## Which of the crystals of three elements has the wanted elastic constant C11

The question is which of 16 crystals of three elements has an elastic constant C11 of 316 GPa, within 10 GPa. I calculate the elastic constant C11 with PET-OMat-S in UPET, one candidate at a time.

Earlier calculations give the mean nearest-neighbour distance for each candidate, listed below.

```
candidate              mean nearest-neighbour distance (Å)
Co3Ni3Ru2 (P-4m2)                                    2.541
FePdRh2 (P4mm)                                       2.662
Ta2Nb3N5 (P-6m2)                                     2.236
ScTlSe2 (R-3m)                                       2.885
YAl8Ru4 (I4/mmm)                                     2.640
BeFeCo2 (P4/mmm)                                     2.360
Hf2Cr3N5 (I4/mmm)                                    2.064
Cu2PdSn (Heusler)                                    2.699
Ni6SbSe2 (I4mm)                                      2.423
MnCoAs (half-Heusler)                                2.388
Co4NiRh (P3m1)                                       2.488
ZrNbC2 (P-6m2)                                       2.316
CrCuTe2 (P-3m1)                                      2.784
Al4Ni3Ru (P4/mmm)                                    2.519
Mg3Cu3Bi4 (P-43m)                                    2.791
NiAgSn (I4/mmm)                                      2.653
```

I let earlier results for crystals of three elements guide the choice. In those, the elastic constant C11 is mostly lower where the mean nearest-neighbour distance is larger.

1. First comes Ni6SbSe2. Its elastic constant C11 is 162 GPa.
2. That is too low, so I take a crystal with a smaller mean nearest-neighbour distance next: Ta2Nb3N5, whose mean nearest-neighbour distance is 2.236 Å. It gives 611 GPa.
3. A linear estimate places the target at a mean nearest-neighbour distance near 2.359 Å. Among the remaining crystals, BeFeCo2 with 2.360 Å is closest. It gives 317 GPa.

It falls within the tolerance, so this crystal is the one, found after three runs.